Sought: the strain along [0001] under uniaxial stress at which AuPt (WC type) has a transverse strain of 0.162 %, within 0.030 %. Calculations with PET-OMat-S in UPET. The available settings are limited to -1, -0.5, +0.5 and +1 %.

Starting at +0.5 %, the result is -0.157 %. -0.5 % comes next, because the value is too low and a crystal that is stretched in one direction usually shrinks across it. It yields 0.162 %. That matches 0.162 % within tolerance, and the search stops here, after two runs.